Searching over the biaxial strain in the (111) plane for a wanted mean nearest-neighbour distance of SrTe (rock salt)

Which biaxial strain in the (111) plane gives SrTe (rock salt) a mean nearest-neighbour distance of 3.3465 Å? A result within 0.0020 Å counts as a hit. Runs are made with PBEsol in Quantum ESPRESSO. The runs are limited to 0, +1.2, +2.4 and +3.6 %.

We start at 0 %. The result is 3.3032 Å. The result so far is too low. We know that stretching a crystal usually moves its atoms apart. So the next run uses +1.2 %. It gives 3.3175 Å. A straight line through the last two runs reaches the target at about +3.6 %. The nearest available setting is +3.6 %. It gives 3.3466 Å. This value is close enough to the target. No further runs are needed.